To find the biaxial strain in the (10-10) plane that gives MgZnO2 (P3m1) a band gap of 5.030 eV (within 0.010 eV), I ran GPAW with PBE0@PBE at several settings. The structures were relaxed first, with r2SCAN. These calculations used them as they were. We can only run it at -3, -2, -1 and 0 %.

At -1 %, the result was 4.959 eV. The value was too low. With one point I didn't know the direction, so I tried -2 %. That gave 5.033 eV. So -2 % does it, with 5.033 eV. In total I needed two runs.